Screening crystals that contain yttrium by formation energy

Which of 12 crystals that contain yttrium has a formation energy of −3.581 eV/atom, within 0.100 eV/atom? The formation energy is calculated for one candidate at a time with vdW-DF-cx in SIESTA 5.4.2.

The table lists the volume per atom of each candidate, taken from earlier calculations.

| candidate | volume per atom (Å³) |
|---|---|
| YPbPTe (P4/mmm) | 28.174 |
| Y2Pd2Pb (P4/mbm) | 21.970 |
| LaYScAlO6 (R3) | 12.400 |
| Y3GaN4 (R-3m) | 13.274 |
| Y2AsPO8 (I-4m2) | 12.611 |
| YInO3 (R32) | 13.877 |
| Y2O3 (P-3m1) | 13.400 |
| YScO3 (R32) | 12.964 |
| Y3InN4 (R-3m) | 14.072 |
| Y2O3 (C2/m) | 13.647 |
| YIn3 (Cu3Au type) | 24.149 |
| Y2O3 (P2_1/m) | 13.600 |

The choice follows a trend from earlier results for crystals that contain yttrium: where the volume per atom is larger, the formation energy is mostly higher as well. For YIn3, the first candidate, the calculated formation energy is −0.484 eV/atom. The last result is above the target, so LaYScAlO6 follows, whose volume per atom of 12.400 Å³ is smaller. It yields −3.626 eV/atom. This is the crystal the search was looking for. It took two runs.